Finding the strain along [010] under uniaxial stress that gives In4SbP3 (Amm2) a desired volume per atom

Here the question is at which strain along [010] under uniaxial stress the volume per atom of In4SbP3 (Amm2) comes to 28.309 Å³ (within 0.010 Å³). Calculations with GFN1-xTB in tblite provide the answer. Runs are available at -1.2, 0, +1.2 and +2.4 % and at no other settings.

Our first calculation was done at 0 %. It yields 28.218 Å³. The value so far is too low. Since stretching a crystal usually gives it more volume, the next run moved to +2.4 %, which gave 28.396 Å³. The linear estimate based on the last two runs is about +1.2 %. Running at +1.2 %, the nearest setting on offer, gives 28.311 Å³. The result falls within the tolerance, so this setting is the one we keep.